### Finding the biaxial strain in the (0001) plane that gives SiGe7 (P3m1) its target volume per atom

This memo tracks a search: for SiGe7 (P3m1), what biaxial strain in the (0001) plane brings the volume per atom to 23.652 Å³ within 0.040 Å³? Each run uses PBE in GPAW 26.7.0. Keep in mind that the calculations can only be done at -1, -0.5, 0, +0.5 and +1 %.

The first run, at 0 %, gives 23.448 Å³.

So far the result is too low. We know that stretching a crystal usually gives it more volume, so that points to +1 % as the next setting. It gives 23.851 Å³.

From the last two runs, a linear estimate lands at about +0.51 %. The closest setting we can use is +0.5 %. Result: 23.655 Å³.

That is inside the tolerance, so the search stops here after three runs.